Task for Ta2WCN2 (Pm): tune the strain along [001] under uniaxial stress until the volume per atom hits 11.238 Å³, within 0.009 Å³. All runs use PBEsol in VASP. We can run the calculations only at 0, +1.2, +2.4 and +3.6 %.

Starting point 0 %. Result: 11.182 Å³. The current value is too low. Because stretching a crystal usually gives it more volume, the search continues with +1.2 % and gets 11.241 Å³. This meets the target of 11.238 Å³, so no further runs are needed. We interpolate between runs and find that exactly 11.238 Å³ corresponds to about +1.14 %.